## A crystal with a chosen mean nearest-neighbour distance among crystals of space group I4/mmm that contain oxygen

The task is to find, among 12 crystals of space group I4/mmm that contain oxygen, a crystal whose mean nearest-neighbour distance is 2.473 Å within 0.030 Å. Calculations with PBEsol in VASP treat one candidate after another.

The table below gives the known mean atomic mass of every candidate.

```
candidate     mean atomic mass (u)
Sr2HfO4                      59.68
BaLi2Ta2O7                   52.09
Sr2Cu3Br2O4                  53.61
Sr3Ru2Br2O5                  58.73
HfTa2O6                      70.71
Sr2Ti2Sb2OF2                 63.17
SrLa2Cu2O6                   53.50
Sr4Bi2O                     112.06
Ba5Se4O                     101.85
Sr3Ru2O7                     48.08
Mn3Zn2O5                     37.56
Bi2SO2                       96.40
```

Previous work on crystals of space group I4/mmm that contain oxygen shows that their mean atomic masses and mean nearest-neighbour distances mostly increase together, which guides the selection.

Starting with Sr2Ti2Sb2OF2, we obtain a mean nearest-neighbour distance of 2.407 Å.

Since the value falls short of the target, HfTa2O6 follows, with a higher mean atomic mass of 70.71 u. It yields 2.148 Å.

For HfTa2O6 the value went the wrong way, although the rule of thumb suggested otherwise. The mean atomic mass alone does not decide the outcome. Since the value falls short of the target, Bi2SO2 follows, with a higher mean atomic mass of 96.40 u. It yields 2.479 Å.

That settles the search: this crystal is the one wanted.